**Finding a target Debye temperature within crystals of space group I4mm**

The question is which of 10 crystals of space group I4mm reaches a Debye temperature of 317 K, within 10 K. I compute the candidates one by one with MACE-MPA-0 in MACE 0.3.16. For each candidate, the mean nearest-neighbour distance is available from earlier calculations:

| candidate | mean nearest-neighbour distance (Å) |
|---|---|
| CaLaAlO4 | 2.061 |
| ZrHfNbN3 | 2.227 |
| Pt3IrSi4 | 2.424 |
| Zr2VCN2 | 2.157 |
| HfTiMoN3 | 2.115 |
| TiTa2SiC2 | 2.236 |
| LaBiTeO2 | 2.584 |
| TiAlRu | 2.613 |
| HfWSi | 2.717 |
| Zr2Ta3C2N3 | 2.210 |

Among crystals of space group I4mm, those with a larger mean nearest-neighbour distance have mostly shown a lower Debye temperature in earlier results. I relied on this when selecting candidates.

Starting with ZrHfNbN3, I obtain a Debye temperature of 508 K. Since the value is above the target, I choose LaBiTeO2, whose mean nearest-neighbour distance is larger at 2.584 Å. Its result is 206 K. The last two results, joined by a straight line, suggest a mean nearest-neighbour distance of about 2.453 Å. I take Pt3IrSi4 (2.424 Å) as the nearest candidate left and get 317 K. So this crystal is the one I was looking for, found after three runs.